At what strain along [0001] under uniaxial stress does SiC (wurtzite) reach a maximum zone-centre phonon frequency without LO shift of 853.0 cm⁻¹, to within 0.7 cm⁻¹? I run PET-OMAD-S calculations in UPET to answer that. I can run the calculations at -1.5, -1, -0.5 and 0 % and at no other settings.

My first run is at -1 %. It gives 850.4 cm⁻¹. The value lies below the target. To find the direction, I add a run at 0 %, which gives 838.8 cm⁻¹. The value gets worse, so the direction is wrong. At -1.5 %, on the other side, I get 853.5 cm⁻¹. This meets the target 853.0 cm⁻¹ within the tolerance, so no further runs are needed.